The goal is a formation energy of −0.17 eV/atom, within 0.03 eV/atom, found among 10 crystals of space group Imm2. The formation energy of each candidate is calculated in turn with AM05 in VASP.

Already known for all candidates is the mean atomic mass, listed below.

| candidate | mean atomic mass (u) |
|---|---|
| Al3Sb2P | 59 |
| GaIn2Sb3 | 111 |
| Ga2InSb3 | 103 |
| Nb2AsP | 73 |
| MgCd2Se2S | 73 |
| Al2Ga2InAs5 | 68 |
| Al2Ga2InP5 | 46 |
| Ga3Sb2P | 81 |
| Ga2InAs3 | 80 |
| In3Sb2P | 103 |

Earlier results for crystals of space group Imm2 show that those with a higher mean atomic mass mostly have a higher formation energy. We use this to choose the next candidate.

The search opens with In3Sb2P, whose formation energy is −0.11 eV/atom. Since the result is too high, we turn to Ga2InAs3, which has a lower mean atomic mass (80 u). It gives −0.28 eV/atom. The value falls short, so we pick Ga3Sb2P, with a higher mean atomic mass of 81 u. Its result is −0.19 eV/atom. This crystal meets the target, and we stop.